## A target maximum zone-centre phonon frequency without LO shift among crystals of space group P3m1

This search looks through 12 crystals of space group P3m1 for a maximum zone-centre phonon frequency without LO shift of 274 cm⁻¹, within 20 cm⁻¹. I ran PBEsol calculations in VASP for one candidate after another. Earlier calculations provide the bulk modulus for all candidates. I list them here.

```
candidate  bulk modulus (GPa)
InBP2                   87.88
Ga2BAs3                 82.29
MgGeSnS3                70.32
HgZnTe2                 44.54
CuAgBrCl                43.41
GaB2As2P               108.41
ZnCdHgTe3               43.71
Al2BAs3                 82.25
CdSiCS                 120.79
LaYS3                   66.31
Zn2CdS3                 70.92
TaVN                   266.45
```

Earlier results for crystals of space group P3m1 show that those with a higher bulk modulus mostly have a higher maximum zone-centre phonon frequency without LO shift. I use this to guide the choice.

I began with CuAgBrCl, whose maximum zone-centre phonon frequency without LO shift I calculated as 235 cm⁻¹. The result is below the target. Next came HgZnTe2, with a higher bulk modulus of 44.54 GPa, which gave 172 cm⁻¹. Contrary to the rule of thumb, HgZnTe2 lies further from the target. The bulk modulus is evidently not all that counts, and I went on with further candidates. To bring the value up, I picked MgGeSnS3, with a higher bulk modulus (70.32 GPa), and got 284 cm⁻¹. With this result inside the tolerance, I have found the crystal, after three runs.